Locating a required band gap among crystals of space group P3m1 that contain phosphorus

Exercise: which of 11 crystals of space group P3m1 that contain phosphorus has a band gap of 0.579 eV, within 0.050 eV? The band gap is calculated with LDA in SIESTA 5.4.2, one candidate at a time. A separate method, PBEsol, was used to relax the structures first.

The candidates, with their known mean atomic mass:

```
candidate  mean atomic mass (u)
AlB3P2N2                   18.7
GaIn2AsP2                  72.7
GaIn2P3                    65.4
AlGa5P6                    46.8
GaSbPN                     59.1
Ga3AsPN                    54.8
BaSrHgP2                   97.5
NaLi5P2                    15.0
AlInP2                     50.9
AlGa2P3                    43.2
AlGaIn4P6                  61.8
```

Earlier results for crystals of space group P3m1 that contain phosphorus show that a higher mean atomic mass mostly goes with a smaller band gap. This guides the choice.

We start with NaLi5P2: 0.848 eV. Too high, so the next pick has a higher mean atomic mass: AlB3P2N2, 18.7 u, giving 0.893 eV. The result for AlB3P2N2 moved away from the target, against the rule of thumb, so mean atomic mass is not all that counts. The search goes on. Since the value is too high, AlGa2P3 follows, its mean atomic mass being higher at 43.2 u. It yields 1.476 eV. AlGa2P3 goes the wrong way, contrary to the rule of thumb. So mean atomic mass is not the whole story. We go on. To bring the value down, we choose a higher mean atomic mass. GaIn2AsP2 has 72.7 u and gives 0.000 eV. By a straight line through the last two points, the target needs a mean atomic mass near 61.1 u. AlGaIn4P6, with 61.8 u, is closest among the rest and yields 0.609 eV. This is the crystal sought, found after five runs.